**Tuning the in-plane stress of Ir (fcc) by biaxial strain in the (110) plane**

Question: at which biaxial strain in the (110) plane does the in-plane stress of Ir (fcc) reach 11.6 GPa, within 2.0 GPa? The answer is obtained from PET-OMAD-S calculations in UPET 0.3.1. Calculations are available only at -3, -1.5, +1.5 and +3 %.

At -1.5 %, the calculation yields -13.5 GPa.

It is known that more stretching needs more tensile stress. As the value so far is too low, the search continued with +1.5 %. The result was 11.2 GPa. This satisfies the tolerance for the target value 11.6 GPa, and the search ends after two runs.